I am looking for a crystal among 9 crystals of space group Cmcm whose maximum zone-centre phonon frequency without LO shift is 1208.5 cm⁻¹, give or take 20.0 cm⁻¹. Each candidate is calculated separately with PBEsol in the unnamed code. The mean atomic mass of each candidate is known in advance, as listed here.

```
candidate,mean atomic mass (u)
BaCaSO,56.4
CaTeO4,38.6
MnSO4,25.2
NiB,34.8
ScZnNi,56.3
Tl2PbO3,110.7
SrCuSeO,61.5
ZrPb2,168.5
SrCoTeO,72.5
```

Earlier results for crystals of space group Cmcm show that those with a higher mean atomic mass mostly have a lower maximum zone-centre phonon frequency without LO shift. This relation guides the choice among the candidates. The first candidate is BaCaSO, with a maximum zone-centre phonon frequency without LO shift of 578.2 cm⁻¹. The value lies below the target, which points to a lower mean atomic mass. The next candidate is MnSO4, with 25.2 u, and it yields 1195.6 cm⁻¹. The result meets the target value 1208.5 cm⁻¹, so this is the crystal I was looking for.